Finding the biaxial strain in its plane that gives Al2SeS (single layer) a chosen electron affinity

For Al2SeS (single layer), I searched for the biaxial strain in its plane that gives an electron affinity of 4.081 eV within 0.006 eV, using calculations with PBEsol in the unnamed plane-wave code. Runs were possible only at 0, +1.5, +3 and +6 %, so I had to choose from these values.

For a starting point I chose 0 %. This gave 4.071 eV. I began with the extreme setting, but the value it gave was too low. All remaining settings lay on one side of it. With +1.5 % I obtained 4.085 eV. Because this result is within the tolerance of the target, I did not need any further runs. Between the runs, the value should pass exactly 4.081 eV at about +1.07 %, according to an interpolation.